Below, the biaxial strain in the (0001) plane is varied for B2PN (R3m) until its minimum direct gap lies within 0.01 eV of 1.35 eV. The calculations were done in CP2K 2026.2 with PBE. Results can be looked up for the settings 0, +1, +2 and +3 %, but not for any intermediate setting.

A first calculation at 0 % yields 1.48 eV. The first run was made at an extreme setting, and the result was above the target. Only one side of the range is left to try. With +1 % the value is 1.43 eV. A straight line through the two latest points meets the target at roughly +2.6 %, so the next run is at the nearest available setting, +3 %. It yields 1.25 eV. Drawing a straight line through the last two results, we expect the target at about +1.9 %. The run at +2 %, the nearest setting we can use, gives 1.35 eV. The result lies within the tolerance, and no further runs are needed.

The following table gathers the runs discussed above and keeps the order in which they were made.

| strain (%) | minimum direct gap (eV) |
|---|---|
| 0 | 1.48 |
| 1 | 1.43 |
| 3 | 1.25 |
| 2 | 1.35 |